### Finding the biaxial strain in the (001) plane that gives a target mean nearest-neighbour distance for Ti2SiGe (Pmmm)

Target: mean nearest-neighbour distance of Ti2SiGe (Pmmm) equal to 2.605 Å within 0.002 Å, varying biaxial strain in the (001) plane. Method PET-OMAD-S, code UPET 0.3.1. Only -1.5, -1, -0.5 and 0 % can be run, and nothing in between.

A first run at 0 % yields 2.619 Å. The value so far is too high. Since stretching a crystal usually moves its atoms apart, the next setting to try is -1 %, which gives 2.593 Å. From a linear estimate the target lies at about -0.54 %, so next is -0.5 %, the closest available. It gives 2.606 Å. The target was 2.605 Å, and this result is within the tolerance, which ends the search.

Below is the complete record of runs, in chronological order.

```json
[
  {"strain (%)": 0, "mean nearest-neighbour distance (Å)": 2.619},
  {"strain (%)": -1, "mean nearest-neighbour distance (Å)": 2.593},
  {"strain (%)": -0.5, "mean nearest-neighbour distance (Å)": 2.606}
]
```